We look among 11 crystals that contain aluminium for one whose formation energy is -0.3439 eV/atom, to within 0.0400 eV/atom. Each candidate is calculated separately with PBEsol in Quantum ESPRESSO. The table lists the volume per atom of every candidate, taken from earlier calculations.

```
candidate     structure  volume per atom (Å³)
Al4CuRh            I422                  14.9
Al5Rh              R-3c                  14.9
CaAl2       cubic Laves                  20.8
Al2GaP3           I-4m2                  20.3
Al2SbP             R-3m                  19.3
Sc2AlGaN4           R3m                  10.0
Ti3Al2Co2          C2/m                  13.7
AlGaAu2S4           I-4                  20.6
Ti6AlSiC4         P-6m2                  12.1
AlIn3Cu4O8         C2/m                  12.6
Y2Sc3Al2N7          R3m                  11.2
```

Earlier results for crystals that contain aluminium show that those with a larger volume per atom mostly have a higher formation energy. That guides the choice here. We start with AlIn3Cu4O8, which gives -1.3772 eV/atom. The result is below the target, so we move to a larger volume per atom. AlGaAu2S4 has 20.6 Å³ and gives -0.4908 eV/atom. Too low. So next a crystal with a larger volume per atom: CaAl2, whose volume per atom is 20.8 Å³. It gives -0.3476 eV/atom. That settles it. This crystal is the one looked for.